**Strain along [1-100] under uniaxial stress as a handle on the minimum direct gap of Al4AsP3 (R3m)**

We look for the strain along [1-100] under uniaxial stress that gives Al4AsP3 (R3m) a minimum direct gap of 2.148 eV, within 0.005 eV, using PBE calculations in CP2K. Runs can only be set up at the following settings: -3, -2, -1 and 0 %.

At 0 %, the first run gives 2.242 eV. Since the starting setting was an extreme one and its result came out too high, the search can only move in one direction. Trying -2 % gives 2.193 eV.

A straight line through the last two runs reaches the target at about -3.8 %. The nearest available setting is -3 %, which gives 2.150 eV. This meets the target: at -3 % the value is 2.150 eV, close enough to 2.148 eV, after three runs in total.

In the table that follows, the runs described above are given in the same order as they were run.

```
strain (%)  minimum direct gap (eV)
0                             2.242
-2                            2.193
-3                            2.150
```